### Share of Zn replaced by Cd as a means to set the lattice parameter c of ZnO (wurtzite)

Using the unnamed code with r2SCAN+SOC, we search for the share of Zn replaced by Cd that brings the lattice parameter c of ZnO (wurtzite) to 5.3297 Å within 0.0200 Å. Calculations are available only at 0, 33.3, 50, 83.3 and 100 %.

The first run, at 50 %, gives 5.4253 Å. Too high, but the trend is not yet known. A second run at 100 % yields 5.6273 Å. From a straight line through the last two points, the target lies near 26 %. The run at 33.3 %, closest to it, yields 5.3277 Å. With this result within tolerance, the search for 5.3297 Å ends.